The task is to determine the pressure that brings the volume per atom of Ti2TaNbCo8 (R3m) to 12.08 Å³ within 0.02 Å³. All runs use PBE in VASP. The set of permitted settings is 0, 2.5, 5 and 7.5 GPa. Runs outside this set are not possible.

At 0 GPa, the first result is 12.39 Å³. The current value is too high. Since pressure lowers the volume per atom, the next run uses 2.5 GPa. It gives 12.26 Å³.

By a linear estimate, the target lies at about 6.0 GPa. Running at the nearest available setting, 5 GPa, gives 12.13 Å³. The last step went in the right direction but not far enough. The next run is at 7.5 GPa, further on. It gives 12.01 Å³. The results for the adjacent settings 5 GPa and 7.5 GPa enclose 12.08 Å³, yet each lies outside the tolerance. The closest result belongs to 5 GPa and amounts to 12.13 Å³. Joining the two results by a straight line gives an estimate of about 6.0 GPa for the target.